We wish to determine the biaxial strain in the (0001) plane for which NaInSe2 (R-3m) has a density of 4.96 g/cm³, allowing a tolerance of 0.01 g/cm³. Each trial is a calculation with PBEsol, carried out in Quantum ESPRESSO. Runs may be carried out at 0, +1.2, +2.4 and +3.6 %, and at no other settings.

We begin at 0 %, which yields 5.18 g/cm³. Because stretching a crystal usually lowers its density, a result that is too high tells us on which side of the current setting to look. The next run uses +2.4 % and yields 5.03 g/cm³.

Drawing a straight line through the two most recent points, we expect the target at roughly +3.5 %. The closest setting we can use is +3.6 %. It gives 4.96 g/cm³. The result is within the tolerance, so the target of 4.96 g/cm³ is met and no further runs are needed.